This section looks among 15 crystals that contain silicon for one whose minimum direct gap lies within 0.20 eV of 2.64 eV. Each candidate was calculated in turn with LDA in GPAW 26.7.0. I took the structures from an earlier relaxation with PBE. The candidates and their known mean atomic masses are as follows.

| candidate | mean atomic mass (u) |
|---|---|
| Zn4Si2GeSnN8 (P1) | 38.8 |
| SiO2 (C2) | 20.0 |
| ZnIn2SiO6 (R-3) | 41.9 |
| Si3GeO8 (Immm) | 23.7 |
| HfSi2O6 (C2) | 36.7 |
| LuNbSi2O8 (I-4m2) | 37.7 |
| SiGeSnO6 (P2) | 35.0 |
| Si3P4 (P6_3) | 29.7 |
| MgHfSi2O7 (C2) | 33.7 |
| Si3N4 (P6_3/m) | 20.0 |
| SiO2 (Fd-3m) | 20.0 |
| SiGe2PbO8 (P3) | 42.4 |
| Si2GeSnO8 (P1) | 31.3 |
| Si14GeSn (P-42m) | 36.5 |
| Si5Ge3 (P3m1) | 44.8 |

In earlier results for crystals that contain silicon, those with a higher mean atomic mass mostly had a smaller minimum direct gap. I relied on this when choosing the next candidate.

I began with Si2GeSnO8, which gave 2.95 eV.

To bring the value down, I chose MgHfSi2O7, whose mean atomic mass is higher at 33.7 u. Its result was 4.64 eV.

MgHfSi2O7 did not follow the expected trend, and its result lies further from the target. Factors other than the mean atomic mass evidently play a part. With the result too high, a higher mean atomic mass was called for, and SiGe2PbO8 (42.4 u) came next, giving 1.66 eV.

I estimated the required mean atomic mass at about 39.5 u with a straight line through the last two points. Zn4Si2GeSnN8, at 38.8 u, was the closest match left and gave 1.97 eV.

With the result too low, a lower mean atomic mass was called for, and SiGeSnO6 (35.0 u) came next, giving 2.60 eV.

This crystal is the one that was sought, and the search ended after five runs.